Among 11 crystals that contain gallium, we search for one with a band gap of 0.57 eV within 0.07 eV, calculating each candidate separately with PBE+D3(BJ) in GPAW 26.7.0.

Earlier calculations provide the formation energy of each candidate, as listed below.

```
candidate           formation energy (eV/atom)
Ga4In4Se5S3 (P3m1)                     -0.5507
Li3AlGa2S6 (C2)                        -1.0083
NbGaSe2S2 (Pm)                         -0.6759
Ga4As3P (P-43m)                        -0.3215
Ga7InTe8 (P3m1)                        -0.3023
GaTe (P-6m2)                           -0.3143
NbGaSe4 (P2/m)                         -0.5335
GaSbCl (P-3m1)                         -0.2018
GaSbTeSe2 (Cm)                         -0.2608
Ga7InS8 (P3m1)                         -0.7071
AlGaIn2O6 (R3)                         -1.9862
```

For crystals that contain gallium, earlier results show that a higher formation energy mostly goes with a smaller band gap, and the choice of candidates followed this trend.

Starting with Ga7InTe8, the calculated band gap is 0.21 eV.

The value lies below the target. The next candidate, Ga4In4Se5S3, has a lower formation energy of -0.5507 eV/atom and gives 0.61 eV.

This crystal meets the target within the tolerance, which ended the search after two runs.